Problem: for TaNbCN (P4/mmm), which strain along [001] under uniaxial stress brings the Fermi velocity to 8.54 ×10⁵ m/s within 0.01 ×10⁵ m/s? Each trial is an r2SCAN calculation in GPAW. Only the settings 0, +1.5, +3 and +4.5 % can be used for runs.

Start at +3 %: the result is 8.46 ×10⁵ m/s. One run below the target fixes no direction, so a second is made at +1.5 %, giving 8.48 ×10⁵ m/s. The last step went the right way but not far enough, so the next run is at 0 %, further on. It gives 8.54 ×10⁵ m/s. This is within the tolerance, and the search stops here, after three runs.